## Finding the biaxial strain in the (100) plane that gives BaMnSb2 (I4/mmm) a chosen strain normal to the plane

Task: find the biaxial strain in the (100) plane that brings the strain normal to the plane of BaMnSb2 (I4/mmm) to 1.775 %. The result may deviate by 0.200 %. We compute with PBEsol in VASP 6.6.1. The search is limited to the settings -2.4, -1.2, +1.2 and +2.4 %.

At -1.2 %, the first run yields 0.886 %. The value so far is too low. We know that a crystal that is stretched in a plane usually gets thinner across it. The next setting is therefore -2.4 %. It gives 1.708 %. This matches the target of 1.775 % within the tolerance. The search ends after two runs.